Calculations with PBEsol in VASP were used to determine the pressure for which NaAuCl2 (Amm2) reaches a lattice parameter b of 3.51 Å, within 0.01 Å. Calculations are available only at 0, 1, 2 and 3 GPa, so the answer is limited to these settings.

At 0 GPa, the starting point, the result is 3.62 Å.

It is known that pressure usually shortens the lattice parameters. As the value so far is too high, the search turned to 1 GPa, where the result was 3.59 Å.

A linear estimate from the last two runs points to about 3.7 GPa. We used 3 GPa, as near to this as possible, and found 3.51 Å.

The target, 3.51 Å, is thus reached within the tolerance after three runs, and the search ends.

For reference, the runs just described are summarised below in the order in which they were performed.

```
pressure (GPa)  b (Å)
0                3.62
1                3.59
3                3.51
```